### Finding the pressure that gives Ba2TaBiO6 (P4/mmm) a target lattice parameter c

For Ba2TaBiO6 (P4/mmm), the lattice parameter c should come to 8.2223 Å, within 0.0100 Å. Calculations with LDA in SIESTA determine the pressure needed. Calculations are available only at the following settings: 0, 4, 8 and 16 GPa.

At 0 GPa, the result is 8.5004 Å.

The value so far is too high. Since pressure usually shortens the lattice parameters, the next run moves to 8 GPa, which gives 8.3493 Å.

A straight line through the last two runs reaches the target at about 14.7 GPa. The nearest available setting is 16 GPa, which gives 8.2226 Å.

Here the result meets the tolerance, and the search ends.

The following table summarises each of these runs in the order in which they were made.

```
pressure (GPa)   c (Å)
0               8.5004
8               8.3493
16              8.2226
```